A target minimum direct gap among crystals that contain magnesium

Which of 9 crystals that contain magnesium has a minimum direct gap of 0.6 eV, within 0.1 eV? We calculate the minimum direct gap for one candidate at a time, with LDA in CP2K. Here is the volume per atom of each candidate, as known from earlier calculations.

\begin{tabular}{lr}
\hline
candidate & volume per atom (Å³) \\
\hline
Mg3GeO4 (Cm) & 10.5 \\
Mg2CdSn5Se8 (Pm) & 26.2 \\
MgSc2S4 (spinel) & 20.7 \\
MgCdSi2P4 (I-4) & 20.4 \\
Mg3Zn2S5 (I4/mmm) & 16.5 \\
MgSiO3 (Pnma) & 8.0 \\
Mg5CdO6 (Cm) & 12.4 \\
MgCd3Te4 (Cm) & 33.5 \\
Mg3TeSe2 (P3m1) & 28.2 \\
\hline
\end{tabular}

The choice follows a trend from earlier results for crystals that contain magnesium: a larger volume per atom mostly comes with a smaller minimum direct gap.

MgCdSi2P4 goes first. It gives 1.3 eV. Above the target. Next comes Mg2CdSn5Se8, with a larger volume per atom of 26.2 Å³. It gives 0.6 eV. This is within the tolerance of the target, and the search stops after two runs.